## Selection of a crystal by band gap from crystals of two elements

To find which of 11 crystals of two elements reaches a band gap of 3.36 eV to within 0.10 eV, candidates were calculated in turn using B3LYP as implemented in VASP. All calculations start from geometries that had been relaxed with PBE.

Each candidate's mean atomic mass, which is known in advance, appears in the following table.

<table>
<tr><th>candidate</th><th>structure</th><th>mean atomic mass (u)</th></tr>
<tr><td>ZnO</td><td>zinc blende</td><td>40.69</td></tr>
<tr><td>Si5Ge3</td><td>P-43m</td><td>44.79</td></tr>
<tr><td>CdS</td><td>rock salt</td><td>72.23</td></tr>
<tr><td>Ge5C3</td><td>P-43m</td><td>49.90</td></tr>
<tr><td>K2Se</td><td>antifluorite</td><td>52.39</td></tr>
<tr><td>TiO2</td><td>I4_1/amd</td><td>26.62</td></tr>
<tr><td>RuGe</td><td>P6_3/mmc</td><td>86.85</td></tr>
<tr><td>GeO2</td><td>Pbcn</td><td>34.88</td></tr>
<tr><td>AlSb</td><td>wurtzite</td><td>74.37</td></tr>
<tr><td>ZrO2</td><td>Pbcn</td><td>41.07</td></tr>
<tr><td>YN</td><td>NiAs type</td><td>51.46</td></tr>
</table>

Among crystals of two elements, a higher mean atomic mass has in earlier results mostly gone with a smaller band gap, which served as a guide in choosing the next candidate.

1. The initial candidate, GeO2, has a calculated band gap of 3.54 eV.
2. Since the value exceeds the target, the next candidate is ZrO2, whose mean atomic mass is higher at 41.07 u. Its result is 6.19 eV.
3. The result for ZrO2 moved away from the target, contrary to the rule of thumb, which shows that the mean atomic mass is not the only factor. Since the value exceeds the target, the next candidate is CdS, whose mean atomic mass is higher at 72.23 u. Its result is 1.49 eV.
4. This is too low, so a crystal with a lower mean atomic mass is taken next: K2Se, with a mean atomic mass of 52.39 u. It gives 3.36 eV.

Its result meets the target of 3.36 eV within the tolerance, which identifies it as the crystal sought.